Which biaxial strain in the (110) plane gives CsTlF3 (Fm-3m) a volume per atom of 23.41 Å³? We accept results within 0.03 Å³. The calculations use GPAW with PBE. The choice is limited to -1.6, -0.8, 0, +0.8 and +1.6 %. A run at a setting in between is not possible.

The first setting is 0 %. It gives 23.07 Å³. With the value too low, and knowing that stretching a crystal usually gives it more volume, we choose +0.8 %. This run gives 23.24 Å³. The linear estimate from the last two runs is about +1.60 %. The closest setting we can use is +1.6 %. There the result is 23.41 Å³. This meets the target. The search is over after three runs.